Pressure as a control on the volume per atom of GeSb2Te4 (I-4m2)

The task was to find the pressure that brought the volume per atom of GeSb2Te4 (I-4m2) to 30.97 Å³, within 0.07 Å³. Calculations were done with PET-OMat-S in UPET 0.3.1. Runs were possible only at 0, 0.5, 1, 1.5 and 2 GPa.

Starting at 1 GPa, we obtained 31.68 Å³. The value was too high. Since pressure lowers the volume per atom, the next run used 2 GPa, which gave 30.99 Å³. That result lay close enough to the target of 30.97 Å³, so no further runs were made.